We look for the share of Cu replaced by Ag that gives Cu2O (Pn-3m) a mean nearest-neighbour distance of 1.87 Å, within 0.01 Å. Each run is a PBE calculation in VASP 6.6.1. Runs were possible at a fixed set of settings only. These were 0, 25, 50, 75 and 100 %.

At 75 %, the calculation gives 1.97 Å.

The result is above the target. We need a second point to learn the direction. At 50 %, we get 1.94 Å.

That step went the right way but not far enough. So we go on to 25 %. It gives 1.92 Å.

We keep going the same way, to 0 %. That gives 1.87 Å.

The target is reached, and the search ends after four runs.